The aim was to find the thickness of a film with (110) faces at which the ionisation energy of SrS (rock salt) reached 4.631 eV, within 0.020 eV. This was determined by calculations with PBEsol in VASP. The runs were restricted to the following settings: 4.2, 8.5, 12.7 and 16.9 Å.

A first calculation at 8.5 Å yielded 4.206 eV. Because the value was too low and the direction of change was not yet known, 4.2 Å was tried next, with a result of 4.634 eV. The result lay within the tolerance around the target of 4.631 eV, so no further run was made.